The task in this exercise is to find the pressure that brings the change in volume per atom of Al2Ru (I4/mmm) to -5.03 %, to within 0.30 %, using PET-OMat-S as implemented in UPET 0.3.1. Calculations are available only at the following settings: 5, 10, 15 and 20 GPa.

A first calculation at 15 GPa returns -7.32 %. One run cannot show whether to increase or decrease the setting, and the value is too low. At 20 GPa we obtain -9.22 %. Drawing a straight line through the last two points gives an estimate of about 9.0 GPa. We run the nearest setting, 10 GPa, and get -5.19 %. Here the result meets the target within the tolerance, and the search is complete after three runs.

For reference, all runs from this exercise are collected here in the order they were carried out.

```
pressure (GPa)  change in volume (%)
15                             -7.32
20                             -9.22
10                             -5.19
```